**Search among crystals of space group R3m for a given band gap**

This entry seeks a crystal with a band gap of 0.7 eV, within 0.1 eV, among 10 crystals of space group R3m. Each candidate is calculated in turn with HSE03, using VASP. The calculations start from structures relaxed beforehand with r2SCAN.

Each candidate's mean atomic mass, known beforehand, is given in the table below.

| candidate | mean atomic mass (u) |
|---|---|
| Be4CdSe2S3 | 40 |
| ZnHgTeS | 106 |
| HgCdTe2 | 142 |
| Hg2TeSe | 152 |
| AlGaIn2Sb4 | 102 |
| CdPbTe2 | 144 |
| AlGaIn2P4 | 56 |
| AlGaIn2As4 | 78 |
| Al7As6P | 48 |
| AlTlAsP | 84 |

Among crystals of space group R3m, a higher mean atomic mass has mostly gone with a smaller band gap in earlier results, and the choice is guided by this.

1. For HgCdTe2, the first candidate, the band gap comes out at 0.3 eV.
2. The value lies below the target, so ZnHgTeS, whose mean atomic mass of 106 u is lower, is calculated next, giving 0.0 eV.
3. The value for ZnHgTeS departs from the target rather than approaching it, so the mean atomic mass is only a partial guide. With the result below the target, AlGaIn2As4 follows, having a mean atomic mass of 78 u, which is lower. Its result is 0.6 eV.

This crystal meets the target within the tolerance and is the one sought, found after three runs.